At which strain along [010] under uniaxial stress does the volume per atom of CsLaZr2O6 (Amm2) reach 14.53 Å³, within 0.01 Å³? We answer this with calculations using r2SCAN in the unnamed plane-wave code. Only a fixed set of settings is available. These are -3, -2, -1 and 0 %.

We begin with 0 %. This gives 14.68 Å³.

The result so far is too high. We know that stretching a crystal usually gives it more volume. So the next run uses -1 %. It gives 14.60 Å³.

A straight line through the last two runs reaches the target at about -1.9 %. The nearest available setting is -2 %. It gives 14.53 Å³.

The tolerance is met. The search took three runs in total.

The following table summarizes each run from the steps above. Rows appear in the order of the calculations.

\begin{tabular}{lr}
\hline
strain (\%) & volume per atom (Å³) \\
\hline
0 & 14.68 \\
-1 & 14.60 \\
-2 & 14.53 \\
\hline
\end{tabular}